We have 8 point defects in crystals that contain barium, and we want to find one with a maximum gap near the Fermi level of 0.68 eV, within 0.10 eV. The maximum gap near the Fermi level is calculated with r2SCAN in GPAW, one candidate at a time. The table below lists the distance to the site's neighbours of each candidate, known from earlier calculations.

| candidate | crystal structure | defect | mean distance to neighbours (Å) |
|---|---|---|---|
| BaTe2 | I4/mcm | 25% Cs | 3.82 |
| BaSrZr2O6 | Imm2 | 8.33% F | 2.21 |
| Ba2TiSnO6 | Fm-3m | Pb-doped, cell of 40 atoms | 2.14 |
| Ba3SeS2 | P-6m2 | 16.7% La | 3.05 |
| BaAl2O4 | P6_322 | S-doped, cell of 42 atoms | 2.24 |
| Ba2LaNbO6 | C2/m | 16.7% Cl | 2.65 |
| BaCdSbF | P4/nmm | 25% Si | 2.74 |
| BaH2 | Pnma | La-doped, cell of 24 atoms | 2.53 |

When we choose among the candidates, a pattern from earlier results helps. In point defects in crystals that contain barium, those with a larger distance to the site's neighbours mostly have a smaller maximum gap near the Fermi level.

We start with S-doped BaAl2O4, whose maximum gap near the Fermi level comes out as 4.38 eV. Since the value exceeds the target, the next candidate should have a larger distance to the site's neighbours. The calculation for BaTe2 with 25% Cs, whose distance to the site's neighbours is 3.82 Å, gives 0.74 eV. This matches the target of 0.68 eV, so this crystal is the one we were looking for. The search took two runs.